Sought is the pressure at which Au (fcc) has a lattice parameter a of 4.0400 Å (within 0.0020 Å). Calculations with PBEsol in VASP 6.6.1 are used for this. No settings other than 0, 1.5, 3, 4.5 and 6 GPa are accessible for the runs.

A starting run at 0 GPa yields 4.0819 Å. It is known that pressure usually shortens the lattice parameters. With the current value too high, the search was therefore moved to 1.5 GPa, which gave 4.0706 Å. The linear estimate from the last two runs is about 5.6 GPa. At 6 GPa, the closest setting available, 4.0398 Å is obtained. The result lies close enough to the target, and no further runs are needed. In total, three runs were made.